The biaxial strain in the (0001) plane at which Sc3AlInN5 (R3m) reaches the wanted density

The aim was a density of 5.04 g/cm³ for Sc3AlInN5 (R3m), within 0.01 g/cm³, by adjusting the biaxial strain in the (0001) plane. All runs were PET-OMat-S calculations in UPET. We can run at 0, +1.2, +2.4 and +3.6 %, but not at anything in between or beyond those.

To begin with I did a run at 0 % and got 5.13 g/cm³. Because stretching a crystal usually lowers its density, a value that is too high tells you which side of the range to search. I therefore went to +2.4 % and got 4.95 g/cm³. Drawing a straight line through the last two results gives about +1.2 % for the target. The closest setting I could use was +1.2 %, and there the result was 5.04 g/cm³. That falls within the tolerance, so no further runs were needed.